This search looks for the share of Si replaced by Ge that brings the formation energy of Si3SnO8 (Pmmm) to -1.9184 eV/atom. A deviation of up to 0.0500 eV/atom is accepted. All runs use PBE in CP2K 2026.2. Only the settings 0, 33.3, 66.7 and 100 % were available for the runs.

The first run, at 0 %, gives -2.0732 eV/atom. Since the first setting lies at one end of the range, a result that is too low leaves only one side open. The search moves to 66.7 %. This run gives -1.6037 eV/atom. By a linear estimate, the target lies at roughly 22 %. The run is made at 33.3 %, the nearest available setting. It returns -1.8161 eV/atom. The target of -1.9184 eV/atom is not reached within the tolerance by any available setting. It lies between the results of the neighbouring settings 0 % and 33.3 %. The nearer result is -1.8161 eV/atom, obtained with 33.3 %. A linear estimate places the target at about 20 %.

Each run mentioned so far appears in the table below. Rows follow the order in which the runs were made.

```
share replaced (%)	formation energy (eV/atom)
0	-2.0732
66.7	-1.6037
33.3	-1.8161
```